At what pressure does the mean nearest-neighbour distance of W5Mo2N7 (P-6m2) equal 2.166 Å to within 0.001 Å? This is determined by r2SCAN calculations in VASP 6.6.1. The set of permitted settings is restricted to 0, 2, 4 and 6 GPa.

The first run, at 2 GPa, gives 2.168 Å. The current result is too high, and pressure usually brings the atoms closer together. The search therefore moves to 4 GPa. Result: 2.166 Å. At 4 GPa, with 2.166 Å, the target of 2.166 Å is met after two runs.